Which of the crystals of three elements meets a target mean nearest-neighbour distance

This search uses SevenNet-0 in SevenNet to calculate the mean nearest-neighbour distance of 8 crystals of three elements, one at a time, until one comes to 2.1476 Å within 0.0300 Å. The table below gives the known mean atomic mass of each candidate.

```
candidate             mean atomic mass (u)
Ba3V2O7 (I4/mmm)                      52.2
AlIn2N3 (P6_3mc)                      49.8
Mg3SO2 (P-3m1)                        22.8
LiAlO2 (P6_3/mmc)                     16.5
K3PBr6 (Fm-3m)                        62.8
YPdBi (half-Heusler)                 134.8
YVRu2 (P4/mmm)                        85.5
K2PbO3 (Cmc2_1)                       55.6
```

The choice is guided by a trend seen earlier for crystals of three elements: those with a higher mean atomic mass tend to have a larger mean nearest-neighbour distance.

The search opens with LiAlO2, and the result is 1.8309 Å.

Since the value falls short, we turn to AlIn2N3, with a higher mean atomic mass of 49.8 u. The result is 2.0399 Å.

A straight line through the last two results puts the target at a mean atomic mass of about 67.0 u. Of the crystals left, K3PBr6 comes nearest, at 62.8 u, and gives 2.9018 Å.

Joining the last two results with a straight line suggests a mean atomic mass near 51.4 u. Among those left, Ba3V2O7 is nearest with 52.2 u. It comes out at 2.1669 Å.

This crystal fits the target, and the search ends here.